## Tuning the minimum direct gap of GaP (zinc blende) through the biaxial strain in the (001) plane

To find the biaxial strain in the (001) plane at which GaP (zinc blende) attains a minimum direct gap of 1.432 eV, within 0.010 eV, we performed a series of PBE calculations with FLEUR. Since runs are possible only at -1, -0.5, 0, +0.5 and +1 %, the answer is restricted to these values.

The first calculation, at 0 %, gives 1.593 eV. With the value above the target and only one run available, we probed the dependence with a calculation at +1 %, which gives 1.433 eV. This is close enough to the target of 1.432 eV to fall within the tolerance, which ended the search.